Target: a strain normal to the plane of 1.1 % for TiWSe2S2 (P-6m2), within 0.1 %. The setting varied is biaxial strain in the (0001) plane, and each run is carried out with rev-vdW-DF2 in VASP. Runs are possible at -2.4, -1.2, +1.2 and +2.4 % and at no other setting.

At −1.2 %, the initial run yields 0.5 %.
Because a crystal that is stretched in a plane usually gets thinner across it and the current value is too low, the workflow selects −2.4 % as the next setting. It returns 1.2 %.
At −2.4 % the result, 1.2 %, lies within tolerance of the target of 1.1 %, and the search ends after two runs.